The target is a density of states near the Fermi level of 0.162 states/eV per atom for ZrN (rock salt), to within 0.008 states/eV per atom. The setting varied is share of N replaced by C, and each run uses PBEsol in FLEUR. The crystal structures had been relaxed with PBE before these calculations. Runs exist for 0, 33.3, 66.7 and 100 % only.

A first calculation at 66.7 % returns 0.214 states/eV per atom.

This is too high. A single run does not show which way to go, so a second run is made at 100 %. It gives 0.166 states/eV per atom.

That result meets the target of 0.162 states/eV per atom within the tolerance, so no further runs are needed.